Using CP2K with PBE, we search for the biaxial strain in its plane at which ZrTiSn2S8 (single layer) has a mean nearest-neighbour distance of 2.5006 Å, to within 0.0005 Å. Runs can be done at 0, +0.75, +1.5 and +3 %, but not at any setting in between or beyond.

Our starting point is +3 %, which gives 2.5062 Å. The current result is too high. Given that stretching a crystal usually moves its atoms apart, the setting +1.5 % is the sensible next step, and it yields 2.5016 Å. Still short of the target in the same direction, we continue to 0 %, which gives 2.4960 Å. Since the results at 0 % and +1.5 % bracket the target, we try +0.75 %, which lies between them, and get 2.4989 Å. Between +0.75 % and +1.5 %, two neighbouring settings, the result crosses the target of 2.5006 Å, yet neither result is close enough to count. The best we can offer is +1.5 %, which gives 2.5016 Å. Linear interpolation places the target near +1.22 %.

The following table gathers the runs above, listed in the sequence in which they were performed.

```
strain (%)  mean nearest-neighbour distance (Å)
3                                        2.5062
1.5                                      2.5016
0                                        2.4960
0.75                                     2.4989
```